Selection of a crystal by minimum optical phonon frequency from crystals of space group P3m1

Which of 12 crystals of space group P3m1 has a minimum optical phonon frequency of 99 cm⁻¹, within 3 cm⁻¹? We calculated the minimum optical phonon frequency with PBEsol in VASP 6.6.1, one candidate at a time. The bulk modulus of each candidate, known from earlier calculations, is listed in the following table.

| candidate | bulk modulus (GPa) |
|---|---|
| ScAl2GaN4 | 178.7 |
| Al2GaSbAs2 | 62.6 |
| Al2GaAsN2 | 123.0 |
| GaB2Sb3 | 78.0 |
| Mg2HgSeS2 | 54.9 |
| GaIn2P3 | 70.6 |
| HgCdTe2 | 41.4 |
| CaPb2SbP | 32.7 |
| Zn3CdTeS3 | 63.5 |
| Al2CS | 95.4 |
| MgHgTeSe | 42.8 |
| AlIn2Sb2P | 50.8 |

Earlier results establish a tendency within crystals of space group P3m1: those with a higher bulk modulus mostly have a higher minimum optical phonon frequency. The candidates were chosen with this in mind. For Al2GaSbAs2, the first candidate, the calculation yields 46 cm⁻¹. To raise the result, we selected a crystal with a higher bulk modulus: Al2GaAsN2, at 123.0 GPa. Its calculation yields 69 cm⁻¹. The value lies below the target. The next candidate, ScAl2GaN4, has a higher bulk modulus of 178.7 GPa and gives 97 cm⁻¹. With the tolerance met, this crystal is identified as the one sought.